At what biaxial strain in the (0001) plane does the volume per atom of ScInO3 (R32) reach 12.630 Å³, within 0.030 Å³? Calculations with RPBE in SIESTA were used to find out. Bear in mind that we can only look at -4.5, -3, -1.5 and 0 %, since those are the settings for which runs can be done here.

The first run, at 0 %, gives 13.043 Å³. The value so far is too high. Since stretching a crystal usually gives it more volume, the next setting to try is -3 %, which gives 12.627 Å³. The search is finished: the result lies within the tolerance, reached in two runs.